**Screening films with (001) faces for a target electron affinity**

Problem: find a crystal among 11 films with (001) faces with an electron affinity of 1.569 eV, within 0.100 eV. Method: calculate the electron affinity with PBEsol in VASP 6.6.1, candidate by candidate. We begin from earlier calculations, which give the following band gap for the candidates.

| candidate | crystal structure | film | band gap (eV) |
|---|---|---|---|
| Ag2CO3(001) | P2_1/m | 4.9 Å | 1.492 |
| MgGeO2(001) | Pnma | 5.0 Å | 2.938 |
| Zn3W3S4O8(001) | – | 7 Å, S at the surface | 1.851 |
| TiO2(001) | Pbcn | 9.8 Å | 2.552 |
| MnWO4(001) | P2/c | 5.0 Å | 1.634 |
| Ta2O5(001) | C2/c | 5.4 Å | 2.616 |
| Hf3TiO8(001) | Immm | 10.1 Å | 1.520 |
| RbBr(001) | rock salt | 6.8 Å | 4.329 |
| SrO(001) | rock salt | 7.7 Å | 2.467 |
| SrS(001) | – | 15 Å, Sr at the surface | 2.302 |
| La2O3(001) | P-3m1 | 18.1 Å | 3.901 |

In films with (001) faces, as earlier results show, the electron affinity is mostly smaller where the band gap is larger. This points to which candidate to take. We begin with TiO2(001). Its electron affinity comes out as 4.473 eV. To bring the value down, we pick a crystal whose band gap is larger: RbBr(001), at 4.329 eV. The result is 1.532 eV. The search is therefore complete after two runs, and this crystal is the answer.